We seek the strain along [010] under uniaxial stress at which SrCuO2 (Cmcm) attains a volume per atom of 13.289 Å³, within 0.006 Å³, using r2SCAN+rVV10 calculations in the unnamed code. Calculations are, however, available only at -2, -1, 0, +1 and +2 %, so the answer must be drawn from these settings alone.

We begin at 0 %, which gives 13.301 Å³.
-1 % is the setting taken next. The reasoning is straightforward: the value is at present too high, and stretching a crystal usually gives it more volume. At -1 % the calculation gives 13.271 Å³.
Thus no available setting reproduces the target of 13.289 Å³ to within the tolerance. It lies between the values obtained for the adjacent settings -1 % and 0 %. The closer is 0 %, with 13.301 Å³, and interpolating in a straight line between the two gives about -0.4 %.